### Target strain normal to the plane of BiFeO3 (R3c): determination of the biaxial strain in the (10-10) plane

Target: a strain normal to the plane of 1.0 % for BiFeO3 (R3c), within 0.2 %, set by biaxial strain in the (10-10) plane. Runs use HSE06 in the unnamed plane-wave code. Runs can be performed at -2, -1, +1 and +2 % and at no other setting.

The first run, at +1 %, gives -0.8 %.

The value so far is too low. Since a crystal that is stretched in a plane usually gets thinner across it, the next setting is -1 %, which gives 1.0 %.

The result is within the tolerance, so the search stops here, after two runs.